Which of these 9 crystals of space group P3m1 that contain germanium has a minimum direct gap of 0.78 eV, give or take 0.10 eV? One candidate at a time, PBE calculations in GPAW 26.7.0 answer that. Before these runs, all structures were relaxed with PBEsol. For all candidates, the mean atomic mass is known beforehand:

<table>
<tr><th>candidate</th><th>mean atomic mass (u)</th></tr>
<tr><td>MgGeN2</td><td>31.2</td></tr>
<tr><td>Si5GeC6</td><td>23.8</td></tr>
<tr><td>Si3Ge5</td><td>55.9</td></tr>
<tr><td>SiGeSn4O8</td><td>50.3</td></tr>
<tr><td>Mg4SiGeO8</td><td>23.3</td></tr>
<tr><td>Si3Ge</td><td>39.2</td></tr>
<tr><td>GePb2Te2S</td><td>129.0</td></tr>
<tr><td>Mg4HfGeO8</td><td>34.0</td></tr>
<tr><td>GePb2Te3</td><td>145.0</td></tr>
</table>

The choice is guided by a trend seen in earlier results for crystals of space group P3m1 that contain germanium: a higher mean atomic mass mostly goes with a smaller minimum direct gap.

First up is GePb2Te2S, which gives 0.51 eV. That is too low, so a crystal with a lower mean atomic mass comes next: Si3Ge5, whose mean atomic mass is 55.9 u. It gives 0.28 eV. Against expectation, Si3Ge5 lands further from the target, which shows that mean atomic mass isn't the only factor. Since the result is below the target, I picked Si3Ge, with a lower mean atomic mass of 39.2 u, and got 0.76 eV. Close enough: this is the crystal that was wanted.